Screening crystals that contain phosphorus for a target minimum direct gap

Among 13 crystals that contain phosphorus, we seek one whose minimum direct gap equals 1.8 eV within 0.1 eV, evaluating the candidates one after another with HSE06 in VASP 6.6.1. The calculations start from structures that had already been relaxed with r2SCAN.

The table below gives the known mean atomic mass of each candidate.

| candidate | mean atomic mass (u) |
|---|---|
| In3AgP2Se2 (P-4m2) | 84 |
| Al2In6AsP7 (P3m1) | 65 |
| Al3Ga2Sb4P (R3m) | 74 |
| Na2CuPS4 (I-4) | 34 |
| TiP2S6 (Fdd2) | 34 |
| AlInAsP (R3m) | 62 |
| AlIn2As2P (I-4m2) | 73 |
| TlSiP (R3m) | 88 |
| Al3InPN3 (Pm) | 34 |
| In5Sb3P2 (Imm2) | 100 |
| HfP2S6 (Fdd2) | 48 |
| In4AsP3 (P-43m) | 78 |
| Ga2In4As3P3 (P3m1) | 76 |

The choice of candidates was guided by earlier results for crystals that contain phosphorus, in which a higher mean atomic mass mostly came with a smaller minimum direct gap.

The search starts with AlInAsP, for which the minimum direct gap is 2.0 eV.

This is too high, so a crystal with a higher mean atomic mass comes next: AlIn2As2P, whose mean atomic mass is 73 u. It gives 1.5 eV.

A straight line through the last two results puts the target at a mean atomic mass of about 66 u. Of the remaining candidates, Al2In6AsP7 comes closest (65 u), and it gives 1.8 eV.

The search thus ends with this crystal as the one that was sought.